## Screening crystals of space group P-43m that contain arsenic for a crystal with a given maximum zone-centre phonon frequency without LO shift

The task is to pick, from 10 crystals of space group P-43m that contain arsenic, a crystal with a maximum zone-centre phonon frequency without LO shift of 363.9 cm⁻¹ within 10.0 cm⁻¹. We calculate the maximum zone-centre phonon frequency without LO shift with PET-OMat-S in UPET, one candidate at a time. The mean atomic mass of each candidate is already known and is listed below.

<table>
<tr><th>candidate</th><th>mean atomic mass (u)</th></tr>
<tr><td>AlB3As4</td><td>44.89</td></tr>
<tr><td>Ga4As3P</td><td>66.83</td></tr>
<tr><td>AlIn3As4</td><td>83.89</td></tr>
<tr><td>Ga3AlAs4</td><td>66.98</td></tr>
<tr><td>Al4Sb3As</td><td>68.52</td></tr>
<tr><td>Fe4As</td><td>59.66</td></tr>
<tr><td>Al4As3P</td><td>45.46</td></tr>
<tr><td>B3AsN4</td><td>20.42</td></tr>
<tr><td>In4As3P</td><td>89.38</td></tr>
<tr><td>Mg3Pt3As4</td><td>95.78</td></tr>
</table>

The choice is guided by a trend seen in earlier results for crystals of space group P-43m that contain arsenic: a higher mean atomic mass mostly comes with a lower maximum zone-centre phonon frequency without LO shift.

For Ga3AlAs4, the first candidate, the result is 341.1 cm⁻¹.

The value lies below the target, so the next candidate should have a lower mean atomic mass. We choose Ga4As3P (66.83 u) and obtain 320.4 cm⁻¹.

Contrary to the rule of thumb, Ga4As3P takes us further from the target. The mean atomic mass alone does not decide the outcome. Since the result is too low, we move to Fe4As, whose mean atomic mass of 59.66 u is lower. Its result is 364.5 cm⁻¹.

The result agrees with 363.9 cm⁻¹ within the tolerance, so this is the crystal that was sought.